The task is to find the biaxial strain in the (100) plane at which Ti3O5 (C2/m) has an in-plane stress of 3.270 GPa. A result within 0.300 GPa counts. We use PET-OMat-S in UPET. We can only run the calculation at a fixed set of settings. These are -1, -0.5, +0.5 and +1 %.

We start at +0.5 %. The result is 1.656 GPa. We are too low at the moment. Recall that more stretching needs more tensile stress. This points us to +1 %, which gives 3.186 GPa. The result lies within the tolerance. The search is over after two runs.